Calculations at the revPBE level in FLEUR MaX-R8.1 are used here to find, one by one, which of 10 crystals that contain nitrogen has a band gap of 3.43 eV, within 0.09 eV. These results rest on structures relaxed earlier with PBE.

Below, each candidate is listed with its known mean atomic mass.

```
candidate        mean atomic mass (u)
Y2ScAlN4 (P2/m)                  38.2
TiMoN2 (P-6m2)                   43.0
WN (WC type)                     98.9
Hf4C3N (Pm-3m)                   95.5
Sc3InN4 (C2/m)                   38.2
MgSnN2 (P-4m2)                   42.8
ScAl2InN4 (Pm)                   33.7
Si3N4 (Fd-3m)                    20.0
V2CrWN4 (P-3m1)                  49.2
In2PN (P3m1)                     68.7
```

For crystals that contain nitrogen, earlier results indicate that band gap mostly falls where mean atomic mass is higher. The search uses this to pick candidates.

1. A first calculation on WN yields 0.00 eV.
2. Too low. Next is Si3N4, whose mean atomic mass of 20.0 u is lower, with a result of 3.39 eV.

Being within the tolerance, this crystal concludes the search.